Finding the pressure that gives WS3 (P-42_1m) a chosen minimum direct gap

Here the pressure serves as the setting to be tuned. The goal is a minimum direct gap of 1.20 eV for WS3 (P-42_1m), within 0.03 eV, as calculated with HSE06 in VASP 6.6.1. Structural relaxation preceded these calculations and was done with PBE+D3(BJ). Only the settings 0, 0.5, 1 and 2 GPa are accessible in the calculations.

The initial setting is 0 GPa. It gives 1.86 eV. The first run was made at an extreme setting. Its result was too high. This left only the settings on one side as candidates. The next choice was 0.5 GPa, which gave 1.69 eV. A straight line through the last two runs reaches the target at about 1.94 GPa. The nearest available setting is 2 GPa, which gives 1.22 eV. The target was 1.20 eV, and this result lies within the tolerance. The search therefore ends.

The complete set of runs is given below in the order of execution.

```
pressure (GPa)  minimum direct gap (eV)
0                                  1.86
0.5                                1.69
2                                  1.22
```